Of 9 crystals of space group P-3m1 that contain cobalt, we looked for one with a net spin moment per atom of 1.85 μB to within 0.05 μB, calculating the net spin moment per atom with PBE in FLEUR for one candidate at a time.

Earlier calculations had given the density of states near the Fermi level for every candidate, as listed below.

| candidate | DOS within 0.2 eV of the Fermi level (states/eV per atom) |
|---|---|
| AlCo3 | 1.078 |
| Na2CoNiO4 | 0.366 |
| MnCoTe2 | 0.977 |
| Co2NiCu3 | 0.801 |
| TiAl3Co2 | 0.867 |
| FeCoNi2 | 1.066 |
| Al3Co | 0.543 |
| CoPd | 0.850 |
| FeCo3 | 1.102 |

For crystals of space group P-3m1 that contain cobalt, a higher density of states near the Fermi level had mostly come with a larger net spin moment per atom in earlier results, so the search followed that trend.

First, Al3Co was calculated and gave 0.12 μB. The value fell short of the target, so we moved to a higher density of states near the Fermi level and took FeCo3 (1.102 states/eV per atom), which gave 1.82 μB. With this result the crystal was identified, and the search was complete.